Strain along [100] under uniaxial stress as a handle on the volume per atom of LaTaO4 (Cmc2_1)

Here's a search for the strain along [100] under uniaxial stress at which LaTaO4 (Cmc2_1) has a volume per atom of 13.800 Å³ (tolerance 0.010 Å³). All runs are SevenNet-0+D3(BJ), done in SevenNet 0.13.0. The calculations can only be done at -3, -1.5, 0, +1.5 and +3 %. Any answer has to come from that set.

The first setting tried is 0 %, which gives 13.733 Å³. The current value is too low, and stretching a crystal usually gives it more volume. That makes +3 % the sensible next step. It gave 13.874 Å³. A straight-line fit to the last two runs points to about +1.4 %. The nearest setting is +1.5 %, with a result of 13.802 Å³. That's within the tolerance, so the search is done.